**Screening of crystals that contain tin for a set shear modulus**

Which of 9 crystals that contain tin has a shear modulus of 20.5 GPa, within 2.0 GPa? The shear modulus is calculated with PET-OMat-S+D3(BJ) in UPET 0.3.1, one candidate at a time.

Earlier calculations give the formation energy for each candidate, as listed below.

| candidate | structure | formation energy (eV/atom) |
|---|---|---|
| Sn3N4 | P31c | 0.16 |
| ZrHfSnSe6 | P312 | -0.96 |
| Si3SnC4 | P3m1 | 0.08 |
| TiSn2S6 | C2/m | -0.78 |
| ZnSnN2 | F-43m | 0.00 |
| Mg2GeSnN4 | Pc | -0.59 |
| ZrHfSn4Se4S8 | Cm | -0.83 |
| TiSn2S6 | P-3m1 | -0.80 |
| Si3Sn3N8 | C2 | -0.48 |

Earlier results for crystals that contain tin show that those with a higher formation energy mostly have a higher shear modulus, and this guides the choice. First, ZnSnN2 is calculated, giving 61.7 GPa. Si3Sn3N8 follows, as its formation energy of -0.48 eV/atom is lower and the last result was too high. The result is 74.8 GPa. Contrary to the rule of thumb, the value for Si3Sn3N8 is further from the target, so more than formation energy matters. The search proceeds. Since the result is too high, ZrHfSnSe6 is chosen for its lower formation energy (-0.96 eV/atom). It gives 21.8 GPa. At 21.8 GPa, ZrHfSnSe6 meets the target. In total, three runs were made.